Screening films with (001) faces for a chosen ionisation energy

We search 12 films with (001) faces for one with an ionisation energy of 4.67 eV, within 0.10 eV. Each candidate is calculated separately with SCAN in VASP. The relaxed structures come from r2SCAN.

Here is the band gap of each candidate, taken from earlier calculations.

| candidate | crystal structure | film | band gap (eV) |
|---|---|---|---|
| CaC2(001) | I4/mmm | 15.8 Å | 1.90 |
| CuAgCl2(001) | – | 11 Å, Cu at the surface | 0.76 |
| PbSe(001) | rock salt | 9.3 Å | 0.97 |
| YN(001) | rock salt | 17.2 Å | 0.58 |
| SrTe(001) | rock salt | 13.4 Å | 2.27 |
| Li2SO4(001) | P2_1/c | 7.9 Å | 6.49 |
| AgCl(001) | – | 11 Å, Ag at the surface | 1.54 |
| YbS(001) | rock salt | 8.5 Å | 2.52 |
| GeO2(001) | P4_12_12 | 14.4 Å | 2.68 |
| AgReO4(001) | I4_1/a | 11.3 Å | 2.18 |
| NaIO4(001) | I4_1/a | 11.7 Å | 2.63 |
| CaBr2(001) | rutile | 11.0 Å | 4.87 |

Earlier results show a trend for films with (001) faces. A larger band gap usually comes with a higher ionisation energy. We choose candidates with this in mind.

The search begins with YbS(001). The result is 5.16 eV.

Since the result is too high, the next candidate has a smaller band gap: CaC2(001), at 1.90 eV, giving 6.39 eV.

This breaks the rule of thumb: CaC2(001) lands further from the target. The band gap is only a rough guide. The search goes on. Since the result is too high, the next candidate has a smaller band gap: YN(001), at 0.58 eV, giving 3.37 eV.

The linear estimate is a band gap of about 1.15 eV. The closest remaining candidate is PbSe(001), at 0.97 eV, which gives 4.66 eV.

This crystal fits, and the search is done after four runs.